At what biaxial strain in the (0001) plane does ScZnGaO4 (R3m) reach a density of 4.945 g/cm³, within 0.006 g/cm³? To find out, I run calculations with rVV10 in VASP 6.6.1. The calculations can be set up at -0.75, 0, +0.75 and +1.5 %, and at no other settings.

At +1.5 % the result is 4.826 g/cm³.
The value so far is too low. Since stretching a crystal usually lowers its density, the next run moves to 0 %, which gives 4.905 g/cm³.
Linearly, the last two runs point to about −0.76 %. The run at −0.75 %, as close as the settings allow, gives 4.946 g/cm³.
That is close enough to the target of 4.945 g/cm³, and the search stops after three runs.